AlP (wurtzite): finding the pressure that gives a chosen lattice parameter c

Goal: find the pressure at which AlP (wurtzite) has a lattice parameter c of 6.361 Å (±0.004 Å). All runs used MACE-MPA-0 in MACE. Runs are only available at 0, 1, 2, 3 and 4 GPa.

Starting at 0 GPa: 6.383 Å.

Since pressure usually shortens the lattice parameters and the value so far is too high, 1 GPa is the next setting to try. It gives 6.362 Å.

That is within the tolerance, so the search stops here.